Which of 9 crystals that contain actinium reaches a formation energy of −3.4022 eV/atom, within 0.0200 eV/atom? To answer this, the formation energy is computed with r2SCAN in the unnamed code for one candidate at a time.

As a starting point, the workflow draws on earlier calculations of the volume per atom, listed here for every candidate.

| candidate | structure | volume per atom (Å³) |
|---|---|---|
| Ac2ZnPb | Heusler | 33.29 |
| AcLa3 | Cu3Au type | 39.13 |
| Ac4MgHgGe2 | R-3m | 31.56 |
| Ac4Br3ClO4 | I4mm | 23.05 |
| Ac3Ge | P6_3/mmc | 35.13 |
| Ac4CdHgGe2 | R-3m | 31.37 |
| Ac2ZnHg | Heusler | 31.42 |
| AcLa7 | Fm-3m | 37.86 |
| Ac3In | P6_3/mmc | 38.59 |

For crystals that contain actinium, a larger volume per atom has mostly been found together with a higher formation energy in earlier results. The search uses this to decide which candidate to calculate next.

Beginning with AcLa3, the workflow obtains a formation energy of 0.0147 eV/atom. With the last result too high, Ac4Br3ClO4 is chosen next for its smaller volume per atom of 23.05 Å³. Its calculation gives −3.4026 eV/atom. After two runs, Ac4Br3ClO4 gives −3.4026 eV/atom, close enough to −3.4022 eV/atom to end the search.